Searching crystals of space group P-4m2 for a target maximum zone-centre phonon frequency without LO shift

Among 10 crystals of space group P-4m2, I look for a maximum zone-centre phonon frequency without LO shift of 236 cm⁻¹ within 20 cm⁻¹. Each candidate is calculated in turn with PBEsol in the unnamed plane-wave code.

I start from the volume per atom values of the candidates, known from earlier calculations and collected in the following table.

```
candidate,volume per atom (Å³)
Zn4Te3Se,26.459
TiTaO4,10.048
ZrTiCo2As2,15.105
Ni2BiBr,20.933
Al3AgAs2Se2,23.496
ZrTiCo2Bi2,18.471
NbGaO4,10.161
ZrTiCo2Sb2,17.349
Bi2TeCl2O,24.542
ZrTiCo2P2,14.031
```

In earlier results for crystals of space group P-4m2, candidates with a larger volume per atom mostly showed a lower maximum zone-centre phonon frequency without LO shift. I choose the next candidate accordingly.

A first calculation for Bi2TeCl2O yields 205 cm⁻¹.

The value lies below the target, so I select Ni2BiBr, with a smaller volume per atom of 20.933 Å³. I find 242 cm⁻¹.

The value agrees with 236 cm⁻¹ within the tolerance, so this crystal is the answer to the search.